Among 10 crystals that contain silicon, one with a Young's modulus of 22 GPa, within 4 GPa, is sought. The Young's modulus is obtained with SevenNet-0 in SevenNet, one candidate per run.

The volume per atom of each candidate is known from earlier calculations and is listed below.

```
candidate      structure  volume per atom (Å³)
SiGe9                R3m                 23.29
SiPbO4             F-43m                 25.04
CoNi3Si2          Pmc2_1                 10.90
Li2HgSiTe4         I-42m                 30.95
Pd4Si3Ge          P2_1/m                 15.28
Mg2SiSnAs4           I-4                 26.30
SrHf2Si6PbO18       P312                 14.03
LaNi2SiGe           I4mm                 16.89
SiO2                C2/m                  8.52
Ba3Cd3SiGe2          R32                 31.44
```

The candidates are crystals that contain silicon. For such crystals that contain silicon, earlier results link a larger volume per atom with a lower Young's modulus in most cases. The choice relies on this link.

The first calculation, for SrHf2Si6PbO18, yields a Young's modulus of 121 GPa. Above target. Next is SiGe9, chosen for its larger volume per atom (23.29 Å³), with the result 43 GPa. Fitting a straight line to the last two points gives a target volume per atom near 25.78 Å³. Mg2SiSnAs4, with 26.30 Å³, is the nearest candidate left and gives 40 GPa. Since the value is above the target, a crystal with a larger volume per atom is chosen next. This is Li2HgSiTe4 (30.95 Å³), which gives 24 GPa. With this result the target of 22 GPa is met, and the search stops after four runs.